To identify which of 14 crystals that contain germanium has an elastic constant C44 of 59 GPa within 3 GPa, we calculate the candidates one at a time with GFN1-xTB in tblite 0.8.0.

For each candidate, the volume per atom is known from earlier calculations and appears in the table below.

| candidate | structure | volume per atom (Å³) |
|---|---|---|
| Ge7Sn5 | R3 | 27.022 |
| Ge4C | I-4m2 | 19.230 |
| Ge7Pb | I-42m | 26.083 |
| Si3GeC4 | P3m1 | 11.720 |
| Si4GeSnC4 | P3m1 | 13.398 |
| GeC | zinc blende | 12.419 |
| Si6GeSn3 | R3m | 24.826 |
| Si4Ge5Pb | I-4m2 | 24.726 |
| GeSnC8 | R3m | 8.371 |
| Si2GeSn | P31m | 24.799 |
| Ge3C | P-6m2 | 18.866 |
| Si6Ge9Sn | P3m1 | 23.755 |
| Ge4Sn5Pb | R3m | 30.589 |
| Ge4SnC3 | P3m1 | 15.993 |

Earlier results for crystals that contain germanium show that those with a larger volume per atom mostly have a lower elastic constant C44, and this trend guides the choice among the candidates.

Starting with Ge3C, we find an elastic constant C44 of 24 GPa. The value falls short of the target, and we choose Si3GeC4, whose volume per atom is smaller at 11.720 Å³. It gives 108 GPa. The last two results place the target at a volume per atom of about 15.889 Å³ on a straight line. Nearest among the remaining crystals is Ge4SnC3 (15.993 Å³), which gave 32 GPa. A linear estimate from the last two points suggests a volume per atom near 14.475 Å³. The closest remaining candidate is Si4GeSnC4, at 13.398 Å³, giving 60 GPa. With this result, the search finds the crystal that matches the target of 59 GPa.